The minimum direct gap of CaF2 (rutile) as a function of biaxial strain in the (001) plane, with a search for a target value

At which biaxial strain in the (001) plane does the minimum direct gap of CaF2 (rutile) reach 6.71 eV, within 0.01 eV? I answer this with PW91 calculations in SIESTA. Only the settings 0, +1.2, +2.4 and +3.6 % can be calculated here.

The first run, at 0 %, gives 6.80 eV. At the extreme setting used first, the computed value is too high. The remaining settings lie on a single side, and +1.2 % is taken next. It gives 6.78 eV. The direction was right, the step too small. At +3.6 %, further on, I get 6.71 eV. It meets the target of 6.71 eV within the tolerance, so I made no further runs.